### A worked example: biaxial strain in the (100) plane and the volume per atom of K2Hg3Ge2S8 (C2)

For K2Hg3Ge2S8 (C2), we look for the biaxial strain in the (100) plane that gives a volume per atom of 25.475 Å³ (within 0.020 Å³). Calculations with PBEsol in GPAW 26.7.0 will tell us. Keep in mind that we cannot pick any setting we like. Runs exist for -1, -0.5, 0, +0.5 and +1 % and nothing else.

Run one, at 0 %, gives 25.704 Å³.
Physics tells us that stretching a crystal usually gives it more volume. The value is too high, so we step to -0.5 %. The result is 25.587 Å³.
From a straight line through the last two results, we expect the target near -0.98 %. The nearest setting on offer is -1 %. There we get 25.462 Å³.
The result lies within the tolerance. The search is over after three runs.

Below, each run appears once, in the order in which it was made.

| strain (%) | volume per atom (Å³) |
|---|---|
| 0 | 25.704 |
| -0.5 | 25.587 |
| -1 | 25.462 |